### MgCd5S6 (Cm): setting the maximum zone-centre phonon frequency without LO shift by biaxial strain in the (010) plane

Our goal here: a maximum zone-centre phonon frequency without LO shift of 348.1 cm⁻¹ for MgCd5S6 (Cm), within 0.9 cm⁻¹, by choosing the right biaxial strain in the (010) plane. All runs are done with PBEsol in the unnamed plane-wave code. You can pick from -3.6, -2.4, -1.2 and 0 %, and no other settings are possible for the runs.

The first run, at 0 %, gives 335.1 cm⁻¹. The first run, at the outermost setting, gave a value that is too low. With that, the search can only move in one direction. Next comes -1.2 %, with a result of 342.0 cm⁻¹.

Fitting a straight line to the last two points gives about -2.3 %. The closest setting we can use is -2.4 %, with a result of 348.4 cm⁻¹. That falls within the tolerance, so the search is finished.